The task is to find a crystal with a minimum direct gap of 2.66 eV among 11 crystals of three elements. A result within 0.10 eV counts. We run RPBE in SIESTA, one candidate at a time. The table below lists the mean atomic mass of each candidate. These values are already known.

```
candidate                  mean atomic mass (u)
Zn2SiO4 (spinel)                          31.83
SrSb2O6 (P-31m)                           47.46
HfSnO4 (P-4m2)                            60.20
YAlO3 (R-3c)                              32.78
SrSnO3 (cubic perovskite)                 50.87
BaLiAs (P-6m2)                            73.06
SiGeO4 (F-43m)                            27.45
ScAlO3 (R3c)                              23.99
CaZrO3 (cubic perovskite)                 35.86
KBiF4 (Cmmm)                              54.01
KSbO2 (R-3m)                              48.21
```

We can use a trend seen in crystals of three elements. Those with a higher mean atomic mass mostly have a smaller minimum direct gap.

We start with CaZrO3. The result is 3.63 eV. Above the target, so the next candidate should have a higher mean atomic mass. SrSb2O6, at 47.46 u, gives 2.65 eV. Target met. The result for SrSb2O6 is 2.65 eV. The search took two runs in all.